## Searching films with (11-20) faces that contain sulfur for a given ionisation energy

To find a crystal with an ionisation energy of 6.01 eV, within 0.05 eV, candidates from a set of 12 films with (11-20) faces that contain sulfur are calculated one by one. The calculations use PBEsol in VASP 6.6.1.

Listed below is the mean nearest-neighbour distance for each candidate, known from calculations carried out earlier.

| candidate | crystal structure | film | mean nearest-neighbour distance (Å) |
|---|---|---|---|
| Cd2HgS3(11-20) | P3m1 | 8.3 Å | 2.47 |
| Mg2SeS(11-20) | R-3m | 5.6 Å | 2.58 |
| Mg3HgTe2S2(11-20) | P3m1 | 10.8 Å | 2.52 |
| Zn5SeS4(11-20) | R3m | 3.8 Å | 2.25 |
| MgHg2Te2S(11-20) | P3m1 | 6.7 Å | 2.60 |
| Mg2ZnCdS4(11-20) | R-3m | 9.2 Å | 2.44 |
| Zn2Cd3Se2S3(11-20) | R3m | 6.1 Å | 2.38 |
| Li2Ga2S3O(11-20) | – | 8 Å, O at the surface | 2.00 |
| Zn4TeS3(11-20) | P3m1 | 9.8 Å | 2.32 |
| CdZnS2(11-20) | R3m | 7.9 Å | 2.33 |
| Cd2SnPb2S5(11-20) | R3m | 8.0 Å | 2.58 |
| NaLuS2(11-20) | R-3m | 3.9 Å | 2.57 |

Among films with (11-20) faces that contain sulfur, earlier results suggest that the ionisation energy mostly falls as the mean nearest-neighbour distance rises. The search uses this to choose the next candidate.

The search starts with Mg3HgTe2S2(11-20), whose ionisation energy turns out to be 5.25 eV. That is below the target. The next candidate therefore has a smaller mean nearest-neighbour distance: Zn5SeS4(11-20), at 2.25 Å, which gives 6.06 eV. With this result the search is complete. It took two runs in total.